We want the density of LaAlO3 (R-3c) to come to 6.69 g/cm³, within 0.02 g/cm³, and ask which biaxial strain in the (11-20) plane achieves this. The answer comes from LDA calculations in VASP. Only the settings 0, +1, +2 and +3 % are open to calculation, and no values in between can be tried.

At +1 %, the starting point, the result is 6.66 g/cm³.

So far the value is too low. Physics gives a clear hint here: stretching a crystal usually lowers its density. Following that hint, we move to 0 % and obtain 6.74 g/cm³. Between 0 % and +1 % the result passes 6.69 g/cm³, but there is no setting in between to try, and neither end lies close enough. We report +1 % as the closest, with 6.66 g/cm³. A linear estimate places the target near +0.6 %.